**Choosing the biaxial strain in its plane for a set work function in ZrNbTe2S2 (single layer)**

The task is to find the biaxial strain in its plane at which ZrNbTe2S2 (single layer) has a work function of 4.76 eV, within 0.01 eV. The calculations use PBEsol in VASP. The available settings are limited to -2.4, -1.2, 0, +1.2 and +2.4 %.

The first run is at 0 % and gives 4.72 eV. This is below the target. To learn which way to go, a second run is made at +2.4 %. It gives 4.80 eV. Joined by a straight line, the last two runs reach the target at about +1.2 %. So the next run is at +1.2 %, the nearest setting available. It gives 4.76 eV. This lies within the tolerance. The search ends after three runs.